The task: find the biaxial strain in the (110) plane at which CdS (zinc blende) has a band gap of 0.97 eV, within 0.01 eV. We calculate with PBEsol in VASP. The answer has to come from a fixed set of settings, because runs are possible only at 0, +0.75, +1.5 and +2.25 %.

Our first setting is +2.25 %. It gives 0.83 eV. Our first choice is the setting at one end of the range, and the result is too low. Only one side is left to search. We continue with +1.5 %, which gives 0.90 eV.

A linear estimate from the last two runs points to about +0.75 %. We run at +0.75 %, the closest setting we have, and get 0.95 eV. The value approaches the target but does not reach it. At 0 %, further along, we get 1.01 eV. The target, 0.97 eV, lies between the results for 0 % and +0.75 %, but neither is within the tolerance. The closest is +0.75 %, with 0.95 eV. A straight line between the two results reaches the target at about +0.50 %.